A crystal with a given formation energy among crystals that contain tungsten

Calculations with SevenNet-l3i5+D3(BJ) in SevenNet are run on 9 crystals that contain tungsten, one after the other, until one has a formation energy of -0.599 eV/atom within 0.020 eV/atom.

Earlier calculations provide the volume per atom for all candidates. They are listed here.

```
candidate          volume per atom (Å³)
WS2 (R3m)                          17.3
WMoSe4 (Cc)                        19.8
WMo3Te2Se4S2 (Pm)                  20.4
W2TeSe2S (P3m1)                    20.3
WMoS4 (P-6m2)                      17.5
WMo3Te2S6 (Pm)                     19.0
WSeS (Pm)                          18.6
W2Mo2SeS7 (P3m1)                   17.7
WMoS4 (Pmmn)                       17.4
```

Earlier data on crystals that contain tungsten show a trend. A larger volume per atom mostly comes with a higher formation energy. First candidate: WMoS4 (P-6m2). Result: -0.988 eV/atom. The result falls short of the target. We move to WMo3Te2Se4S2, with a larger volume per atom of 20.4 Å³, and get -0.609 eV/atom. This crystal is the one that was looked for.